I searched for the biaxial strain in the (100) plane at which the strain normal to the plane of NiPd2PtGe4 (Pm) is 4.87 %, give or take 0.40 %, using SevenNet-l3i5 in SevenNet 0.13.0. For the setting itself, the options are limited to -3, -1.5, +1.5 and +3 %.

Starting at +3 %, the calculation gave -3.61 %. With the current value too low, and given that a crystal that is stretched in a plane usually gets thinner across it, the sensible next step was +1.5 %. It produced -1.90 %.

From a linear estimate through the last two runs, the target should be at about -4.4 %. At -3 %, the nearest available setting, the result was 4.62 %. That was close enough, so the search ended after three runs.